## Silicon-doped crystals screened for substitution energy

Which of 11 silicon-doped crystals has a substitution energy of −0.7 eV within 0.1 eV? Candidates are calculated one after the other with PET-OMat-S in UPET 0.3.1.

Values of change in volume per atom for each candidate, from earlier calculations, are listed below.

| candidate | crystal structure | defect | change in volume (%) |
|---|---|---|---|
| Li2PNO2 | Cmc2_1 | Si-doped, cell of 36 atoms | 2.0 |
| NbP | Imm2 | Si-doped, +0.75% biaxial strain in the (100) plane, cell of 36 atoms | 0.2 |
| Al3Ga5N8 | P3m1 | Si-doped, cell of 48 atoms | −1.0 |
| Cu2GeS3 | Imm2 | Si-doped, cell of 30 atoms | −1.0 |
| AlGa2SbAs2 | P3m1 | Si-doped, cell of 24 atoms | −0.4 |
| Ga5As4P | Imm2 | Si-doped, cell of 30 atoms | −0.4 |
| Al3Ga3SbAs5 | P3m1 | Si-doped, cell of 36 atoms | −0.3 |
| Cu | fcc | Si-doped, cell of 27 atoms | 0.3 |
| GaN | zinc blende | Si-doped, cell of 32 atoms | −1.4 |
| Al3GaIn2N6 | P3m1 | Si-doped, cell of 36 atoms | −0.7 |
| AlBN2 | P3m1 | Si-doped, cell of 36 atoms | −1.4 |

Among silicon-doped crystals, a larger change in volume per atom has mostly been found together with a higher substitution energy in earlier results. This trend is used to select candidates.

The search starts with Si-doped Cu, which gives −0.3 eV.

Too high. Moving to a smaller change in volume per atom, the next run is Si-doped Al3Ga3SbAs5 (change in volume per atom −0.3 %), with a result of 1.1 eV.

The result for Si-doped Al3Ga3SbAs5 moved away from the target, contrary to the rule of thumb, so the change in volume per atom is not the only factor. The search continues. Since the value is above the target, Si-doped GaN is chosen next for its smaller change in volume per atom of −1.4 %. It yields −1.1 eV.

The result falls short of the target. The next candidate has a larger change in volume per atom: Si-doped Cu2GeS3 (−1.0 %), which gives −0.7 eV.

With this result the target of −0.7 eV is met. This is the crystal sought.